Goal for AlCo (P2_13): find the strain along [001] under uniaxial stress that gives a volume per atom of 11.708 Å³, to within 0.006 Å³. Runs are done in VASP 6.6.1 at the PBEsol level. Calculations are limited to -1, -0.5, 0, +0.5 and +1 %.

The first setting tried is +0.5 %, which gives 11.761 Å³.

So far the value is too high. Known from physics: stretching a crystal usually gives it more volume. Next run uses -0.5 % and gives 11.705 Å³.

That is within the tolerance of the target, so the search stops here.